Here's the question: at which strain along [11-20] under uniaxial stress does the transverse strain of Ti3Ga (P6_3/mmc) reach −0.219 %, to within 0.050 %? We answer it with r2SCAN+rVV10 calculations in the unnamed plane-wave code. Here the choice is fixed in advance: a run is possible at -1.5, -0.75, +0.75 and +1.5 % and at no other setting.

We start at −0.75 % and get 0.240 %.

Here is the reasoning. The value is too high, and a crystal that is stretched in one direction usually shrinks across it. Following that, we pick +1.5 % and get −0.470 %.

From a linear estimate based on the last two runs, the target should be near +0.70 %, so the next run is at +0.75 %, the nearest available, giving −0.241 %.

Here the result is inside the tolerance, and the search is done after three runs.